Using PBEsol in VASP, I searched for the biaxial strain in the (0001) plane at which the band gap of AlInAsP (R3m) equals 1.113 eV, within a tolerance of 0.020 eV. As it stands, we can compute results at 0, +1, +2 and +3 % and at no other settings.

The calculation at 0 %, the first of the series, gave 1.164 eV. With the extreme setting of the first run giving too high a result, every remaining candidate lay on a single side of it. Of these, +2 % was tried next, and the calculation returned 0.948 eV.

The results at 0 % and +2 % bracket the target. The next run, at +1 % between them, gave 1.101 eV. As this is within the tolerance, no further runs were needed. The search took three runs in total. Between the runs, exactly 1.113 eV would lie at about +0.81 %, by interpolation.